## Finding the biaxial strain in the (10-10) plane that gives LuYAl2O6 (P-3m1) the wanted band gap

I want to know at which biaxial strain in the (10-10) plane the band gap of LuYAl2O6 (P-3m1) comes to 5.44 eV, within 0.01 eV. To find out, I run mBJ calculations in VASP. The crystal structures used here had already been relaxed with PBE. For this question, I am limited to -0.8, 0, +0.8 and +1.6 %.

The first run, at 0 %, gives 5.40 eV. The value so far is too low, but I do not yet know which way to go. A second run at -0.8 % gives 5.44 eV. The result is close enough to the target, so I end the search after two runs.